Which of the crystals that contain scandium has the wanted formation energy

The aim is to identify, among 13 crystals that contain scandium, a crystal with a formation energy of -0.8185 eV/atom within 0.1000 eV/atom, calculating the formation energy of one candidate after another with r2SCAN in the unnamed code.

Values of the volume per atom from earlier calculations are available for all candidates and are shown below.

| candidate | structure | volume per atom (Å³) |
|---|---|---|
| ScGaN2 | Pmmn | 10.408 |
| LiScCo4Se8 | F-43m | 19.513 |
| NaScZn4As4 | P2/m | 19.500 |
| Sc3Al3GaB5N12 | P31m | 9.452 |
| La3Sc | Imm2 | 34.376 |
| MgScGe | P6_3/mmc | 18.932 |
| LaScAl2O6 | R32 | 10.268 |
| ScBO3 | R-3c | 10.015 |
| YSc3GaN5 | R3m | 11.606 |
| ScAl2GaO6 | P2_1/c | 9.797 |
| MgScGaSnN4 | Pm | 13.379 |
| ScInN2 | R-3m | 11.995 |
| YScV2O8 | I-4 | 11.104 |

For crystals that contain scandium, earlier calculations indicate that where the volume per atom is larger, the formation energy is mostly higher as well. This trend steers the search.

First to be calculated is YSc3GaN5, which comes out at -1.6818 eV/atom. That is too low, so a crystal with a larger volume per atom is chosen next: MgScGe, whose volume per atom is 18.932 Å³. It gives -0.5190 eV/atom. The value is too high, which points to a smaller volume per atom. The next choice, MgScGaSnN4 at 13.379 Å³, yields -0.8193 eV/atom. The value is close enough to the target of -0.8185 eV/atom, so the search ends with this crystal.